Which of 12 crystals of three elements has a band gap of 4.63 eV, within 0.20 eV? We calculate the band gap with revPBE in GPAW, one candidate at a time. Before these calculations, we relax the crystal structures with PBE. We already know the mean atomic mass of every candidate, as the table shows.

```
candidate          mean atomic mass (u)
Na2BrCl (P4/mmm)                     40
CaWO4 (I4_1/a)                       48
YNbO4 (P2_1)                         41
Li6Hf2O7 (C2/c)                      34
Ga4AsP3 (Cm)                         56
GeSnC2 (R3m)                         54
HfW2N3 (P-3m1)                       98
K2SnBr6 (P4/mnc)                     75
Hf2SnSe6 (Immm)                     106
Ba5Ge3H (I4/mcm)                    101
ZrSiO4 (I4_1/amd)                    31
In4As3P (Pmm2)                       89
```

Earlier results on crystals of three elements point to a trend: where the mean atomic mass is higher, the band gap is mostly smaller. This trend guides the choice.

1. The first candidate is In4As3P. It gives 0.00 eV.
2. The value is too low. Next comes ZrSiO4, whose mean atomic mass of 31 u is lower, and it gives 4.61 eV.

This is the crystal we are looking for, so the search stops here.